Target for Zr4SiC (Imma): a volume per atom of 19.790 Å³, within 0.020 Å³. I vary the biaxial strain in the (001) plane and calculate each setting with PBEsol in VASP 6.6.1. I can only run the calculations at -0.8, 0, +0.8 and +1.6 %.

The first setting I try is +0.8 %. Result: 19.658 Å³.

Stretching a crystal usually gives it more volume. With the current value too low, that points me to +1.6 %, and the run there gives 19.779 Å³. That is within the tolerance, so I stop here after two runs.